# Finding the pressure that gives CuScO2 (P-6m2) the wanted density

Let's find, for CuScO2 (P-6m2), the pressure at which the density is 4.804 g/cm³, allowing 0.010 g/cm³ either way. The calculations are done with PET-OMat-S+D3(BJ) in UPET. The runs available to us cover 0, 2.5, 5 and 7.5 GPa, and nothing in between.

We start at 2.5 GPa and get 4.885 g/cm³. We are too high at this point. The physics helps here: pressure raises the density. So we move to 0 GPa, and that gives 4.807 g/cm³. That is within the tolerance, so we stop.